## Which of the crystals that contain nickel has the wanted volume per atom

Target: volume per atom equal to 16.3 Å³ within 0.5 Å³, among 14 crystals that contain nickel. Method PBEsol, code VASP 6.6.1, one candidate per run. Known beforehand for each candidate is its mean atomic mass:

```
candidate    structure  mean atomic mass (u)
FeNiPt            Imm2                   103
MnCo2NiB2           Cm                    42
Fe4CoNi3        I4/mmm                    57
NiSb2             Pnnm                   101
NbZnNi2         P4/mmm                    69
Eu3In4Ni4        I-43m                   105
CoNi4             C2/m                    59
Al2NiCu2Rh3       Fmm2                    69
MgCo4NiO8        F-43m                    32
FeCo2NiB4         Amm2                    34
Fe6CoNi         P4/mmm                    57
Fe5Ni3Pt2         P2/m                    85
CoNi2Mo2          I4mm                    74
Mn2FeNi         P4/mmm                    56
```

In crystals that contain nickel, the mean atomic mass and volume per atom have mostly moved together in earlier results: a higher mean atomic mass, a larger volume per atom. That is used to pick the next candidate.

The calculated volume per atom of Mn2FeNi, the first candidate, is 11.2 Å³. That is below target. Next is Fe5Ni3Pt2, with a higher mean atomic mass of 85 u. Result: 11.9 Å³. Too low. Moving to a higher mean atomic mass, I ran FeNiPt (mean atomic mass 103 u) and got 12.4 Å³. The result is too low. Eu3In4Ni4, whose mean atomic mass is 105 u and so higher, gives 21.0 Å³. Result after four runs: no hit. Based on the values so far and the search rule, the crystal being sought should have a mean atomic mass between 103 u and 105 u, but none of the untried candidates falls in that range. Closest was FeNiPt at 12.4 Å³.